The question was which of 10 crystals of three elements had a band gap of 1.37 eV, within 0.20 eV. It was answered by PBE0 calculations in VASP, one candidate after another. The crystal structures had been relaxed with r2SCAN before these calculations.

Known values of mean atomic mass for the candidates are listed below.

| candidate | structure | mean atomic mass (u) |
|---|---|---|
| Ga3Sb2As | Imm2 | 87.9 |
| W3MoO12 | I4mm | 52.5 |
| Yb2Ti2O7 | Fd-3m | 50.3 |
| TiSiO4 | P2 | 23.3 |
| Pb4IBr7 | Cm | 126.3 |
| Zr3HfO8 | C222 | 48.3 |
| HfSiC2 | R3m | 57.6 |
| Zn7Se3S4 | R3m | 58.8 |
| GaInSb2 | R3m | 107.0 |
| Ga7As6P | R3 | 69.2 |

Candidates were chosen using a trend seen in earlier results for crystals of three elements, where a higher mean atomic mass mostly came with a smaller band gap.

TiSiO4 was taken as the first candidate. Its band gap was 6.49 eV.

This was too high, so a crystal with a higher mean atomic mass came next: GaInSb2, with a mean atomic mass of 107.0 u. It gave 0.74 eV.

From the last two results, a straight line pointed to a mean atomic mass of about 97.8 u. The remaining crystal closest to this was Ga3Sb2As, with 87.9 u. Its result was 1.34 eV.

This crystal satisfied the target within the tolerance, and no further candidates were checked.